# Pressure as a control parameter for the maximum zone-centre phonon frequency without LO shift of PtS (P4_2/mmc)

For PtS (P4_2/mmc), the pressure is sought at which the maximum zone-centre phonon frequency without LO shift comes to 498 cm⁻¹, with a tolerance of 2 cm⁻¹. Each run is a PBEsol calculation in Quantum ESPRESSO. Calculations are available only at 0, 2.5, 5, 7.5 and 10 GPa.

Beginning at 0 GPa, the calculation returns 478 cm⁻¹. A value that is too low at the extreme setting of the range leaves only one direction open. The search continued with 2.5 GPa and obtained 488 cm⁻¹.

A straight line through the previous two results crosses the target at about 5.0 GPa. Taking the nearest available setting, 5 GPa, yields 498 cm⁻¹. The result is close enough to 498 cm⁻¹ to lie within the tolerance, so the search stops here.

For reference, the runs described above are listed below in the sequence in which they were made.

```
pressure (GPa),"max. phonon at Γ, no LO shift (cm⁻¹)"
0,478
2.5,488
5,498
```